A formation energy of -2.56 eV/atom, within 0.10 eV/atom, is sought among 10 crystals that contain aluminium. For this purpose, the candidates are calculated individually with Quantum ESPRESSO at the PBEsol level.

The following table lists the volume per atom of the candidates as determined in earlier calculations.

| candidate | structure | volume per atom (Å³) |
|---|---|---|
| Al3CoCu | I4mm | 12.9 |
| Ti4AlSiC2 | Pm | 13.1 |
| LaYScAlO6 | I-4 | 11.5 |
| GaAlAs2 | Pmn2_1 | 22.8 |
| MgHfAl4N6 | Cm | 11.5 |
| Al3O4 | Fd-3m | 9.8 |
| Al2NiCu | P2/m | 12.6 |
| ScTiAl2O6 | R3 | 9.6 |
| TiAlW | P-6m2 | 15.5 |
| Al3CoNiRu | P4mm | 12.1 |

For crystals that contain aluminium, a larger volume per atom has been found in earlier results to go mostly with a higher formation energy, and the selection was guided accordingly. Starting with MgHfAl4N6, a value of -1.43 eV/atom is obtained. Since the value is too high, the search moves to a smaller volume per atom. For ScTiAl2O6, with 9.6 Å³, -3.11 eV/atom is obtained. A straight line through the last two results places the target at a volume per atom of about 10.2 Å³. Of the remaining candidates, Al3O4 (9.8 Å³) comes closest and gives -2.62 eV/atom. The search ends with Al3O4, for which -2.62 eV/atom is obtained, meeting the target of -2.56 eV/atom.